The study searches 9 films with (11-20) faces for one with an electron affinity of 3.75 eV, within 0.03 eV. We compute the electron affinity for one candidate after another, using PBE+rVV10L in VASP. We take the crystal structures as relaxed with PBE and do not relax them again.

Each candidate already has a calculated band gap, shown in the table.

```
candidate,crystal structure,film,band gap (eV)
Si3Ge4C(11-20),P3m1,9.5 Å,0.26
SnGeSiC(11-20),P3m1,7.5 Å,0.15
In2BiSb(11-20),R3m,9.5 Å,0.38
HgCdTe2(11-20),P3m1,11.7 Å,0.85
SiGe(11-20),P3m1,"7.9 Å, H-capped",1.21
Ge2Sn3C(11-20),P3m1,4.1 Å,0.42
AlInBiSb(11-20),R3m,9.2 Å,0.62
SnPb4Te2Se3(11-20),R3m,8.9 Å,0.93
AlBSbAs(11-20),R3m,7.8 Å,0.61
```

Earlier work on films with (11-20) faces shows the electron affinity mostly falling as the band gap rises, so candidates with a larger band gap are expected to have a smaller electron affinity.

1. For SnGeSiC(11-20), the first candidate, we obtain an electron affinity of 4.44 eV.
2. Too high. The next candidate, SnPb4Te2Se3(11-20), has a larger band gap (0.93 eV) and yields 3.81 eV.
3. Since the value lies above the target, we choose a larger band gap and calculate SiGe(11-20) (1.21 eV), which gives 3.42 eV.

The screening stops at this point. For the target of 3.75 eV, the results so far and the guiding rule call for a band gap between 0.93 eV and 1.21 eV. None of the candidates still untried lies in that interval. Of the crystals computed, SnPb4Te2Se3(11-20) comes closest, with 3.81 eV.